I now ask what pressure brings the volume per atom of InN (zinc blende) to 14.52 Å³, allowing a tolerance of 0.07 Å³. To find out, I carried out a series of PBEsol calculations in the unnamed code. The available data are limited to the settings 0, 5, 10 and 15 GPa.

I started the search at 15 GPa, where the value comes out as 14.17 Å³. The value so far is too low. Since pressure lowers the volume per atom, I move to 5 GPa, which gives 14.98 Å³. On a linear estimate from the last two runs, the target lies at about 10.7 GPa. The next run was therefore at 10 GPa, which is as close as the settings allow, and it gives 14.54 Å³. That is close enough to 14.52 Å³, and the search is complete.

For reference, I collect every run from this section in the following table, in the order in which they were carried out.

| pressure (GPa) | volume per atom (Å³) |
|---|---|
| 15 | 14.17 |
| 5 | 14.98 |
| 10 | 14.54 |